Calculations with PBE+D3 in CP2K 2026.2 determine the pressure at which Si2GeC (Cm) has a lattice parameter c of 6.10 Å, to within 0.01 Å. Runs are available only at 0, 4, 8 and 16 GPa.

First run, at 0 GPa: 6.14 Å.

Pressure usually shortens the lattice parameters. With the value too high, the next run uses 4 GPa and gives 6.10 Å. The target was 6.10 Å. This result is within tolerance, and the search stops here.